Among 13 crystals that contain sulfur, the aim is to find one with a band gap of 0.40 eV, within 0.02 eV, calculating one candidate at a time with PBE in the unnamed code.

Values of the formation energy, known from earlier calculations, are collected below for all candidates.

| candidate | structure | formation energy (eV/atom) |
|---|---|---|
| Na2V2S3O3 | R3m | −1.383 |
| Sn4S7O | P1 | −0.320 |
| La4MgS6O | P6_3mc | −2.268 |
| GaIn3S6 | R3 | −0.516 |
| Se3S5 | I4/mmm | 0.446 |
| Zn3HgTe2SeS | Cm | −0.456 |
| Zn3Se2S | Cmcm | −0.527 |
| Ge4Se3S | Pm-3m | −0.204 |
| ScCuS2 | Pmn2_1 | −1.118 |
| Zn5Te2S3 | R3m | −0.603 |
| Pb6Te2SeS3 | C2/m | −0.490 |
| CdHg5S6 | Pm | −0.235 |
| Pb4Te2SeS | Fmmm | −0.462 |

The choice of the next candidate draws on earlier results for crystals that contain sulfur: there, a higher formation energy mostly accompanies a smaller band gap.

The first candidate is CdHg5S6, with a band gap of 0.00 eV. Next comes Zn5Te2S3, chosen for its lower formation energy of −0.603 eV/atom because the last result was too low, and it yields 0.25 eV. From a straight line through the last two points, a formation energy of about −0.824 eV/atom should meet the target. The nearest candidate left is ScCuS2, at −1.118 eV/atom, giving 0.39 eV. Since the result is close enough to the target of 0.40 eV, this is the crystal sought, found after three runs.